The target is an effective electron mass of 0.16 mₑ, within 0.02 mₑ. There are 13 crystals that contain zinc to choose from. Candidates are calculated one by one, using PBEsol in GPAW 26.7.0.

The band gap of every candidate is known from earlier calculations. Here they are.

| candidate | band gap (eV) |
|---|---|
| Zn6Te5S (P31m) | 1.07 |
| ZnCd3Te2Se2 (Pm) | 0.38 |
| Zn2HgS3 (I2_12_12_1) | 0.32 |
| MgZnCd2O4 (P1) | 0.47 |
| CaZnHgTe3 (P3m1) | 0.46 |
| Ca3ZnF8 (Cmmm) | 5.50 |
| CsKZnSe2 (P-4m2) | 0.73 |
| ZnCd2Te3 (Cmc2_1) | 0.78 |
| ZnCdHg2S4 (P3m1) | 0.30 |
| ZnSi2GeO6 (R3) | 3.14 |
| Zn3CdTe4 (Cm) | 1.00 |
| ZnGaInSe4 (I-4) | 1.12 |
| MgZn5O6 (P31m) | 1.11 |

Earlier results for crystals that contain zinc show a trend. Those with a larger band gap mostly have a larger effective electron mass. This guides the choice.

The first calculation is for ZnCdHg2S4. It gives an effective electron mass of 0.05 mₑ. This lies below the target. A larger band gap should help. Zn3CdTe4 is taken next, with a band gap of 1.00 eV. The result is 0.08 mₑ. A straight line through the last two results puts the target at a band gap of about 2.87 eV. Among the crystals left, ZnSi2GeO6 comes nearest, at 3.14 eV. It gives 0.96 mₑ. Draw a straight line through the last two results. It reaches the target near a band gap of 1.19 eV. The closest remaining candidate is ZnGaInSe4, with 1.12 eV. Its result is 0.11 mₑ. The search ends here without a match. The results so far and the guiding rule place the wanted band gap between 1.12 eV and 3.14 eV. No untried candidate falls in that range. The closest result came from ZnGaInSe4, with 0.11 mₑ.